Among 11 crystals that contain copper, the question is which has a Fermi velocity of 8.81 ×10⁵ m/s, within 0.20 ×10⁵ m/s. To answer it, candidates are calculated in turn with PBE+D3(BJ) in VASP 6.6.1.

Values of the mean nearest-neighbour distance for all candidates, known from earlier calculations, are given here.

<table>
<tr><th>candidate</th><th>structure</th><th>mean nearest-neighbour distance (Å)</th></tr>
<tr><td>CuBi2</td><td>I4/mmm</td><td>2.9359</td></tr>
<tr><td>AlCuSeO</td><td>R3m</td><td>2.1884</td></tr>
<tr><td>MgCuPCl</td><td>R3m</td><td>2.3654</td></tr>
<tr><td>ScCuSbCl</td><td>R3m</td><td>2.6240</td></tr>
<tr><td>CuSn2</td><td>I4/mmm</td><td>2.8535</td></tr>
<tr><td>CuBiNF</td><td>P3m1</td><td>2.0581</td></tr>
<tr><td>CuCl2</td><td>P4/mmm</td><td>2.2468</td></tr>
<tr><td>AlCuBrN</td><td>R3m</td><td>2.0500</td></tr>
<tr><td>CuSe</td><td>wurtzite</td><td>2.3398</td></tr>
<tr><td>Cu2PI</td><td>P3m1</td><td>2.3003</td></tr>
<tr><td>InCu</td><td>R-3m</td><td>2.7609</td></tr>
</table>

Within crystals that contain copper, the Fermi velocity has mostly been higher where the mean nearest-neighbour distance is larger, according to earlier results. This rule, limited to crystals that contain copper, steers the choice of candidates. The search starts with MgCuPCl, which gives 6.21 ×10⁵ m/s. Because this is too low, we try ScCuSbCl, which has a larger mean nearest-neighbour distance (2.6240 Å), and obtain 5.08 ×10⁵ m/s. This is a step in the wrong direction. For ScCuSbCl the mean nearest-neighbour distance did not predict the result well, which shows that other factors matter too. The search goes on. Since the result lies below the target, we turn to a crystal with a larger mean nearest-neighbour distance. This is CuBi2, at 2.9359 Å, and it gives 8.77 ×10⁵ m/s. That is within the tolerance of the target, and this crystal is the one we wanted.